My goal was to find, among 15 films with (110) faces, one whose electron affinity comes to 3.143 eV within 0.100 eV. I ran LDA calculations in CP2K for one candidate at a time. The table below lists the band gap of each candidate, which I took from earlier calculations.

```
candidate	crystal structure	film	band gap (eV)
GaN(110)	zinc blende	11.3 Å	1.58
AlSb(110)	zinc blende	4.4 Å	1.47
CsKO(110)	half-Heusler	9.3 Å	1.03
ZrO2(110)	I4_1/amd	4.2 Å	2.70
MgZnO2(110)	P4/mmm	8.6 Å	1.24
Mg2ZnSnO4(110)	–	8 Å, Sn at the surface	1.84
AlAgSe2(110)	I-42d	8.4 Å	1.73
CaCl2(110)	fluorite	9.4 Å	4.40
SiC(110)	zinc blende	7.7 Å, H-capped	2.03
Ti3Sn3Se2S10(110)	–	8 Å, Se at the surface	0.51
SiGe(110)	zinc blende	11.8 Å, H-capped	0.94
PbS(110)	rock salt	8.3 Å	1.02
BAs(110)	zinc blende	11.9 Å	0.16
Ga2Cu2Te3S(110)	–	8 Å, S at the surface	0.97
CdGeAs2(110)	I-42d	8.4 Å	0.59
```

Among films with (110) faces, a larger band gap has mostly gone with a smaller electron affinity in earlier results. I let that steer which candidate to try. I began with AlSb(110) and found an electron affinity of 3.874 eV. Too high. Next I took SiC(110), whose band gap is larger (2.03 eV), and got 3.081 eV. So this is the crystal I was looking for, and I stopped after two runs.